Dependence of the volume per atom of HfTiN (Cmmm) on strain along [010] under uniaxial stress

The strain along [010] under uniaxial stress required for the volume per atom of HfTiN (Cmmm) to reach 13.415 Å³, within a tolerance of 0.020 Å³, is located by a series of PBEsol runs in VASP 6.6.1. Calculations were restricted to -2.4, -1.2, 0, +1.2 and +2.4 %.

The search is started at 0 %, where 13.516 Å³ is obtained. -2.4 % was tried next, because the value so far was too high and stretching a crystal usually gives it more volume. It gave 13.341 Å³. A linear estimate from the last two runs places the target near -1.4 %, so the closest available setting, -1.2 %, is used next and yields 13.427 Å³. The tolerance is therefore satisfied, and the search was completed after three runs.

All runs described above are listed in the table below in the order in which they were performed.

```
strain (%)  volume per atom (Å³)
0                         13.516
-2.4                      13.341
-1.2                      13.427
```